The question is which of 11 crystals that contain nickel has a volume per atom of 19.5 Å³, within 0.2 Å³. I calculate the volume per atom with MACE-MPA-0 in MACE, one candidate at a time.

The mean atomic mass of each candidate is known in advance, as listed here.

```
candidate,mean atomic mass (u)
MnNi2Mo (Pmmm),67
Ni2Pd (C2/c),75
EuNi2As2 (I4/mmm),84
TiNi2Ag (Heusler),68
NiPdGe (P-62m),79
Al3Ni2Cu3 (P-6m2),49
ZrTiNi4Si4 (Cmmm),49
La2AlNiO6 (C2/m),46
La2Ni3 (Cmce),91
Ni6Pd (R-3),66
Fe3Ni3AsP2 (Pm),53
```

For crystals that contain nickel, earlier results link a higher mean atomic mass to a larger volume per atom in most cases. That guided which candidate I took.

I began with ZrTiNi4Si4. Its volume per atom comes out as 13.4 Å³.

Since the result is below the target, I picked a crystal with a higher mean atomic mass: EuNi2As2, at 84 u. It gives 17.0 Å³.

Below the target, so next comes La2Ni3, whose mean atomic mass is higher at 91 u. It gives 19.4 Å³.

This is the crystal I was looking for, so the search ends here.